# Dependence of the mean nearest-neighbour distance of WMo3Te5S3 (Pm) on biaxial strain in the (001) plane

This section finds, by rev-vdW-DF2 calculations in VASP, the biaxial strain in the (001) plane at which the mean nearest-neighbour distance of WMo3Te5S3 (Pm) comes within 0.0010 Å of 2.5336 Å. Calculations are available only at -1.6, -0.8, 0, +0.8 and +1.6 %.

Run 1: 0 %, result 2.5422 Å. It is known that stretching a crystal usually moves its atoms apart. As the value so far is too high, the search continued with −1.6 %. The result was 2.5329 Å. This is within the tolerance of the target, and the search ends. Interpolation between the runs puts the exact value of 2.5336 Å at about −1.480 %.